**Screening crystals that contain silicon for a target band gap**

Calculations with HSE03 in the unnamed plane-wave code were run on one candidate at a time to find which of 9 crystals that contain silicon had a band gap of 2.7 eV, within 0.1 eV. All structures used here had been relaxed beforehand with LDA. For each candidate, the mean atomic mass was known beforehand:

| candidate | structure | mean atomic mass (u) |
|---|---|---|
| SiC | wurtzite | 20.0 |
| Mg4SiGe | P4/mmm | 33.0 |
| MgSiN2 | R3m | 20.1 |
| ZrSi3O8 | Cmmm | 25.3 |
| SiGe | wurtzite | 50.4 |
| Mg8SiGe2Sn | I4/mmm | 40.5 |
| In2SiS | R3m | 72.4 |
| Si3Sn | P-4m2 | 50.7 |
| NiRuSi2 | P2_1 | 54.0 |

Candidates were picked using a trend seen in earlier results for crystals that contain silicon, where those with a higher mean atomic mass mostly showed a smaller band gap.

The first candidate was SiGe, with a band gap of 0.8 eV. Since the last result fell short of the target, Mg4SiGe was tried next, as its mean atomic mass of 33.0 u was lower. It gave 0.3 eV. The result for Mg4SiGe moved away from the target, against the rule of thumb, so mean atomic mass was not all that counted. The search continued. Since the last result fell short of the target, SiC was tried next, as its mean atomic mass of 20.0 u was lower. It gave 2.9 eV. A straight line through the last two results put the target at a mean atomic mass of about 21.0 u. Of the remaining candidates, MgSiN2 came nearest, with 20.1 u, and it gave 2.7 eV. With a result within the tolerance around the target of 2.7 eV, this crystal was taken as the match after four runs.